This search determines the pressure that gives VSe2 (CdI2 type) a volume per atom of 20.04 Å³ within 0.04 Å³. Each run is an r2SCAN+D3(BJ) calculation in VASP. No runs can be made at settings other than 0, 0.5, 1 and 1.5 GPa.

The search begins at 0 GPa, which gives 20.32 Å³. The value so far is too high. Since pressure lowers the volume per atom, the next setting is 1 GPa, which gives 19.80 Å³. The linear estimate from the last two runs is about 0.54 GPa. The closest setting that can be run is 0.5 GPa, and it gives 20.05 Å³. This meets the target within the tolerance. The search ends after three runs.